# Selecting from crystals of space group I4/mmm that contain oxygen by their elastic constant C12

We look for an elastic constant C12 of 126.53 GPa, to within 5.00 GPa, among 9 crystals of space group I4/mmm that contain oxygen, calculating the candidates one by one with MACE-MPA-0 in MACE.

Before starting, we gather the mean nearest-neighbour distances of the candidates from earlier calculations, as shown in the table below.

\begin{tabular}{lr}
\hline
candidate & mean nearest-neighbour distance (Å) \\
\hline
Ba2TiO4 & 2.22 \\
Ca4ZnO5 & 2.27 \\
Sb2SeO2 & 2.46 \\
YAgPt2O4 & 2.05 \\
Cd5Se4O & 2.59 \\
TiTa2RuPb4O12 & 2.13 \\
Hf3Nb2O10 & 2.19 \\
Sr2WO4 & 2.16 \\
As2SeO2 & 2.31 \\
\hline
\end{tabular}

Previous results for crystals of space group I4/mmm that contain oxygen point to a simple trend, in which those with a larger mean nearest-neighbour distance mostly have a lower elastic constant C12. The choice of candidates follows this trend.

1. We start with Cd5Se4O, which gives 42.67 GPa.
2. The result is below the target, so we pick a crystal with a smaller mean nearest-neighbour distance. Sb2SeO2, at 2.46 Å, gives 86.78 GPa.
3. From the last two results, a straight line reaches the target at a mean nearest-neighbour distance of about 2.34 Å. We take As2SeO2 (2.31 Å), the nearest remaining candidate, and get 127.00 GPa.

So this is the crystal in question, and no further candidates need to be checked.